The task was to find, among 11 crystals of space group Pmc2_1, one whose minimum direct gap was 1.84 eV within 0.10 eV. Candidates were calculated one at a time with HSE06@PBE in GPAW. All structures had first been relaxed with PBEsol.

The table gives the mean atomic mass of each candidate, known in advance.

```
candidate	mean atomic mass (u)
AlBPN	21
Al2AsP	40
GaAlN2	31
Cd2TeSe	108
NbGaO4	38
GaAlSb2	85
GaAlAs2	62
SiGeSn2N4	49
GaAlP2	40
InAlN2	42
MgZnO2	30
```

Earlier results for crystals of space group Pmc2_1 showed that those with a higher mean atomic mass mostly had a smaller minimum direct gap, and this guided the choice. The first candidate was MgZnO2, with a minimum direct gap of 3.87 eV. The result was above the target, so GaAlSb2 came next, at a higher mean atomic mass of 85 u. It gave 1.05 eV. Following a straight line through the last two points to a mean atomic mass of about 70 u, we chose GaAlAs2 (62 u). The result was 1.77 eV. This was the crystal being looked for, and the search ended there.